I searched for the share of Cd replaced by Mg at which the calculated effective electron mass of Cd6Te5Se (Cm) equals 0.185 mₑ within 0.007 mₑ. All runs used PBEsol in GPAW. Only a fixed set of settings could be run, namely 0, 33.3, 50, 83.3 and 100 %.

The first run, at 50 %, gave 0.127 mₑ. Too low a value and no indication of direction led to a second run, at 33.3 %, which yielded 0.106 mₑ. A straight line through the last two runs reaches the target at about 96 %. The nearest available setting is 100 %, and it gave 0.187 mₑ. With this value inside the tolerance, I ended the search, having made three runs.